The question considered here is which biaxial strain in the (110) plane gives AlBN2 (P-4m2) a density of 3.43 g/cm³, to within 0.01 g/cm³. It is answered with PBEsol calculations carried out in VASP 6.6.1. The set of settings at which calculations were possible is limited to -1, 0, +1 and +2 %.

At 0 %, the initial run yields 3.39 g/cm³. Given that the present result is too low, and given that stretching a crystal usually lowers its density, the appropriate next setting is −1 %. It gives 3.43 g/cm³. The result is therefore within the tolerance, and the search concludes.